At which pressure does the density of MnCuO2 (P-1) reach 5.609 g/cm³, within 0.010 g/cm³? We answer this with r2SCAN calculations in VASP. Calculations exist for 0, 1.5, 3 and 4.5 GPa and for no other settings.

A first calculation at 0 GPa returns 5.446 g/cm³.

So far the result is too low. We know that pressure raises the density. This points to 3 GPa, which gives 5.584 g/cm³.

The change was in the right direction but too small. A run further on, at 4.5 GPa, gives 5.647 g/cm³.

Between 3 GPa and 4.5 GPa there is no further setting to try. Their results enclose the target of 5.609 g/cm³, yet neither meets the tolerance. The best is 3 GPa, at 5.584 g/cm³. A linear estimate puts the target at about 3.6 GPa.